How to screen crystals that contain oxygen for a target minimum direct gap

Using G0W0@PBE in VASP, we will calculate the minimum direct gap of 12 crystals that contain oxygen one by one until we find one at 5.563 eV, allowing a deviation of 0.100 eV. The structures used here were relaxed beforehand with a different method, PBE.

The mean atomic mass of each candidate is already known, as listed in the table below.

```
candidate  structure  mean atomic mass (u)
Mg2ZnO3        P-3m1                 27.00
Si3GeO8         Cmmm                 23.74
Li2H2SO           Pm                 10.66
Sr2TaAlO6      Fm-3m                 47.92
Sr2SnO4       I4/mmm                 51.14
KCdCO3F        P-6m2                 32.93
TiSiO4       P-42_1m                 23.32
Ba2ZrTiO6      Fm-3m                 50.97
Hf3TiO8        P-4m2                 59.28
TaAlPb2O6     P4/mmm                 71.83
NaHO            Cmcm                 13.33
HfTiPb2O6        R3m                 73.68
```

Since earlier results for crystals that contain oxygen show that a higher mean atomic mass mostly comes with a smaller minimum direct gap, the mean atomic mass gives us a hint about where to look.

To start, we calculate TaAlPb2O6 and obtain 2.848 eV. That falls short, so the next candidate is NaHO, with a lower mean atomic mass of 13.33 u. Its result is 5.620 eV. This is the crystal we were looking for, so the search is finished.